The mean nearest-neighbour distance of Ti2CS2 (I4/mmm) depends on the pressure. We seek the setting that gives 2.1871 Å, within 0.0010 Å, using calculations with LDA in CP2K. The search is restricted to the settings at which runs can be performed, namely 0, 2, 4, 6 and 8 GPa.

The first run, at 0 GPa, gives 2.2035 Å. Because pressure usually brings the atoms closer together, a result that is too high tells us on which side of the current setting to look. The next run uses 2 GPa and yields 2.1976 Å. Drawing a straight line through the two most recent points, we expect the target at roughly 5.6 GPa. The closest setting we can use is 6 GPa. It gives 2.1868 Å. This value is close enough to 2.1871 Å, and the search is complete after three runs.